This search looks for a crystal among 11 crystals that contain barium whose band gap comes to 3.972 eV, to within 0.200 eV. Each is calculated in turn with WC in GPAW 26.7.0. The crystal structures used here had been relaxed with r2SCAN. Available beforehand: mean atomic mass for every candidate.

| candidate | mean atomic mass (u) |
|---|---|
| BaSrZr2O6 (P4/mmm) | 50 |
| BaMoSe4 (I4_1/a) | 92 |
| Ba4NbInO8 (C2/m) | 63 |
| Ba2ZrHfO6 (Fm-3m) | 64 |
| BaPtGe (P2_13) | 135 |
| BaMoS4 (I4_1/a) | 60 |
| BaMoO4 (I4_1/a) | 50 |
| Ba2ScTaO6 (Fm-3m) | 60 |
| BaW2O6 (P-31m) | 67 |
| Ba2ZrSnO6 (Fm-3m) | 58 |
| Ba2TiNbO6 (Fm-3m) | 51 |

Guide for the selection: in earlier results for crystals that contain barium, mean atomic masses and band gaps mostly move in opposite directions.

Starting point Ba2ScTaO6, result 3.028 eV.

The result is below target, so BaMoO4, with a lower mean atomic mass of 50 u, is next. It gives 3.975 eV.

This crystal meets the target within tolerance. The search stops here.